# Target mean nearest-neighbour distance for Ge3SnTe4 (C2/m): scan of strain along [100] under uniaxial stress

At which strain along [100] under uniaxial stress does the mean nearest-neighbour distance of Ge3SnTe4 (C2/m) reach 2.964 Å within 0.001 Å? Determined by calculations with r2SCAN in VASP 6.6.1. Of all settings, only -3.6, -2.4, -1.2 and 0 % can be used for runs.

Run 1 at 0 %: 2.976 Å. −2.4 % comes next, because the value is too high and stretching a crystal usually moves its atoms apart. It yields 2.964 Å. The search is complete after two runs, as this result lies within tolerance.